This search goes through 12 crystals of space group Pmm2 until one reaches a Debye temperature of 406 K within 10 K. Calculations use PET-OMat-S in UPET 0.3.1, one candidate at a time.

For each candidate, the mean nearest-neighbour distance is already known from previous calculations:

```
candidate,mean nearest-neighbour distance (Å)
NiPtSiGe,2.3771
Co3Ni3Cu2,2.4693
Co4Ni2Cu5Pt,2.4934
Al4As3P,2.4361
AgPtW2,2.7528
HfTiCuP3,2.5334
Ta3Nb3C2N4,2.2282
CoCu2RhIr2,2.5775
LaYRh2As2,2.6679
CdHgSeS,2.6164
AlTlAsP,2.4921
AlBAsN,1.8238
```

The choice of candidate follows a trend seen in earlier results for crystals of space group Pmm2: a larger mean nearest-neighbour distance mostly comes with a lower Debye temperature.

The first candidate is Ta3Nb3C2N4, with a Debye temperature of 616 K.

The result is above the target. We move to a larger mean nearest-neighbour distance and try CoCu2RhIr2 (2.5775 Å), which gives 355 K.

From a linear estimate, the target lies at a mean nearest-neighbour distance of about 2.5092 Å. Among the candidates left, Co4Ni2Cu5Pt is closest with 2.4934 Å, giving 362 K.

The result is below the target. We move to a smaller mean nearest-neighbour distance and try Al4As3P (2.4361 Å), which gives 411 K.

With this result, the sought crystal is found and the search is complete.